# Adjustment of pressure to reach a prescribed mean nearest-neighbour distance for TiS2 (Fd-3m)

For TiS2 (Fd-3m), the pressure giving a mean nearest-neighbour distance of 2.422 Å within 0.002 Å is located with PBE calculations in GPAW. Only 0, 2, 4, 6 and 8 GPa are supported as settings for new runs.

A first run is made at 0 GPa, giving 2.434 Å.

It is known that pressure usually brings the atoms closer together. With the current value too high, 2 GPa was therefore chosen next, and 2.421 Å was obtained.

With 2.421 Å at 2 GPa, the 2.422 Å target is reached after two runs.